Runs with LDA in VASP search for the biaxial strain in the (10-10) plane that brings the band gap of GaIn2N3 (P-3m1) to 0.28 eV, within 0.01 eV. Runs are possible only at 0, +0.75, +1.5 and +2.25 %.

The first run, at 0 %, gives 0.46 eV. Already at an end of the range, the first run gave a value that is too high. That leaves settings on one side only. Next is +1.5 %, which gives 0.35 eV. From the last two runs, a linear estimate gives roughly +2.45 %. +2.25 % is the nearest setting on offer, and it yields 0.28 eV. That is within the tolerance of the target, so the search ends.